The task is to find, among 11 crystals of space group R3, a crystal with a minimum direct gap of 5.22 eV, within 0.10 eV. Each candidate is calculated in turn with r2SCAN in the unnamed code. For each candidate, the mean nearest-neighbour distance is known from earlier calculations and appears below.

| candidate | mean nearest-neighbour distance (Å) |
|---|---|
| ScAlBi2O6 | 2.03 |
| ScGa3O6 | 1.94 |
| YIn3O6 | 2.14 |
| Mg6Se5S | 2.52 |
| AlGa3O6 | 1.90 |
| LiV2HO6 | 1.64 |
| SiBPN4 | 1.49 |
| YAl3O6 | 1.90 |
| YGa3O6 | 1.96 |
| Mg2SiSnO6 | 1.88 |
| Sc3GaIn2N6 | 2.05 |

Earlier results for crystals of space group R3 show that those with a larger mean nearest-neighbour distance mostly have a smaller minimum direct gap. We use this to guide the choice.

1. First up is Sc3GaIn2N6. Its minimum direct gap is 2.01 eV.
2. The value falls short, so we look for a smaller mean nearest-neighbour distance. SiBPN4 has 1.49 Å and gives 5.22 eV.

This is close enough, so the search ends with this crystal after two runs.